## Screening crystals of space group C2/m by mean nearest-neighbour distance

Which of 11 crystals of space group C2/m has a mean nearest-neighbour distance of 2.735 Å, within 0.020 Å? Candidates are calculated one by one with r2SCAN in VASP.

Mean atomic mass is already known for all candidates:

```
candidate   mean atomic mass (u)
Sc5Al2N7                      27
ZrHfTiN3                      60
W2Mo3                        131
CaZrPd4P4                     68
ZrTi2VC4                      36
Ti5MoC6                       34
HfW2Si6                       79
Mg2Si2GeO8                    23
PtRu2                        132
AlIn2N3                       50
Ca2PtRhO6                     47
```

Earlier results on crystals of space group C2/m show a trend: where mean atomic mass is higher, mean nearest-neighbour distance is mostly larger. Candidates are chosen with this in mind.

The first crystal calculated is AlIn2N3, with a mean nearest-neighbour distance of 2.141 Å. Result too low. Next candidate W2Mo3, mean atomic mass 131 u, higher than before. Result 2.735 Å. Target met. This crystal ends the search after two runs.